The aim is to find, among 11 crystals that contain gallium, one with an estimated Vickers hardness of 6.3 GPa (tolerance 0.1 GPa). Each candidate is calculated in turn with PBEsol in the unnamed code.

Earlier calculations give the formation energy of each candidate:

| candidate | structure | formation energy (eV/atom) |
|---|---|---|
| Ga5Sb4As | R3m | -0.141 |
| Al2GaInSb4 | P-4m2 | -0.098 |
| Ga2In4As3N3 | P3m1 | 0.048 |
| Al3GaInSb5 | R3m | -0.096 |
| GaIn5As2P4 | P1 | -0.223 |
| Ga3In3Sb5As | Cm | -0.105 |
| Ga3AlAs4 | P-4m2 | -0.342 |
| Al4GaAsP4 | R3m | -0.510 |
| Al2Ga4As5P | C222 | -0.367 |
| Ga2In3As5 | Imm2 | -0.230 |
| Ga3AsP2 | Imm2 | -0.374 |

Among crystals that contain gallium, a higher formation energy has mostly gone with a lower estimated Vickers hardness in earlier results. The choice follows this.

1. For Al3GaInSb5, the first candidate, the result is 4.1 GPa.
2. Too low. Next is Al2Ga4As5P, with the lower formation energy of -0.367 eV/atom, giving 6.5 GPa.
3. By a straight line through the last two results, the target lies at a formation energy of about -0.344 eV/atom. The closest remaining crystal, Ga3AlAs4 (-0.342 eV/atom), gives 6.4 GPa.

This lies close enough to the target of 6.3 GPa, which makes this crystal the answer.